### Search for a prescribed formation energy among crystals that contain zinc

Which of 17 crystals that contain zinc has a formation energy of -1.62 eV/atom, within 0.06 eV/atom? We calculate the formation energy one candidate at a time with PBE in GPAW 26.7.0. Earlier calculations give the mean nearest-neighbour distance of each candidate:

| candidate | structure | mean nearest-neighbour distance (Å) |
|---|---|---|
| Sr2Zn5Ag5 | P6mm | 2.7848 |
| ZnIn2S4 | spinel | 2.4700 |
| Zn2GeSnS6 | R3 | 2.4373 |
| Zn2TeSe | P-4m2 | 2.5499 |
| Zn3Ga2Pt3 | Pmm2 | 2.6352 |
| ZnHg2Pb3Te6 | P3m1 | 2.9087 |
| Zn5Te4Se | C2/m | 2.7335 |
| MgZn2CdO4 | P-42m | 2.0272 |
| Mn3ZnTe4 | P-3m1 | 2.8413 |
| ZnPtSe2 | C2/m | 2.4385 |
| ZnSnBiP | Pmm2 | 2.5620 |
| ZnCdSe2 | Pmc2_1 | 2.5305 |
| ZnSnAsP | Pmm2 | 2.4660 |
| Mg2Zn3SnSe3S3 | P31m | 2.4756 |
| Zn4SiSnO8 | P2/m | 1.9371 |
| Mn2ZnS4 | spinel | 2.3299 |
| ZnHgSe2 | P3m1 | 2.5652 |

The choice is guided by earlier results for crystals that contain zinc: those with a larger mean nearest-neighbour distance mostly have a higher formation energy.

The calculation begins with ZnCdSe2 and yields -0.66 eV/atom. The value is too high. MgZn2CdO4, with a smaller mean nearest-neighbour distance (2.0272 Å), gives -1.59 eV/atom. This is the crystal sought, found after two runs.